Which of the crystals of two elements comes closest to a target effective hole mass

Here the task is to pick, out of 16 crystals of two elements, one whose effective hole mass is 0.826 mₑ, within 0.030 mₑ. Each candidate is run separately with LDA in CP2K. Based on earlier calculations, the candidates have the following band gap:

```
candidate           band gap (eV)
Si9C (I-4)                  0.715
CaS (rock salt)             2.111
Si5Sn (Imm2)                0.302
GaSe (P-6m2)                0.729
SiGe5 (P2_1)                0.654
SnO2 (rutile)               1.080
ZnO (wurtzite)              0.731
SiGe (P2_1/m)               0.449
Al4C3 (R-3m)                1.404
AsI3 (R-3)                  1.903
Si7Ge5 (P3m1)               0.415
MgSe (zinc blende)          2.325
SiGe11 (P3m1)               0.357
SiGe (P-6m2)                0.330
MgS2 (Pa-3)                 2.239
SnO (Cmce)                  1.128
```

Among crystals of two elements, a larger band gap mostly goes with a larger effective hole mass, at least in earlier results. That is a useful guide here.

Starting with SnO, the result is 0.762 mₑ. With the last result too low, AsI3 follows (band gap 1.903 eV, which is larger), and it gives 0.866 mₑ. A straight line through the last two results puts the target at a band gap of about 1.605 eV. Of those left, Al4C3 comes nearest (1.404 eV), and it gives 0.809 mₑ. Close enough: this is the crystal that was wanted.